Using PBE in VASP, we vary the share of N replaced by C for Hf2Ti2NbN5 (Imm2) until its density of states near the Fermi level comes to 0.43 states/eV per atom, within 0.01 states/eV per atom. All calculations start from structures relaxed with r2SCAN. Runs are possible only at the following settings: 0, 40, 60, 80 and 100 %.

Our first run is at 80 %. It yields 0.25 states/eV per atom. The result lies too low. A single run shows no direction, so we add one at 40 %, giving 0.35 states/eV per atom.

A linear estimate from the last two runs puts the target near 8 %. We run at 0 %, the closest setting available, and get 0.43 states/eV per atom. That is close enough to the target of 0.43 states/eV per atom, and the search stops.